## Search over pressure for a chosen density of YSc2InN4 (P4mm)

Goal: a density of 5.774 g/cm³ for YSc2InN4 (P4mm), within 0.010 g/cm³, by adjusting the pressure. All runs use revPBE in GPAW. In this workflow I am limited to the settings 0, 2.5, 5 and 7.5 GPa.

My first run is at 7.5 GPa and gives 5.853 g/cm³. At this point the result was too high. It is known that pressure raises the density, so the next run used 2.5 GPa and gave 5.695 g/cm³. Drawing a straight line through the last two points, I expect the target at about 5.0 GPa. The run at 5 GPa, the nearest setting, gives 5.776 g/cm³. The value is within the tolerance, which completes the search in three runs.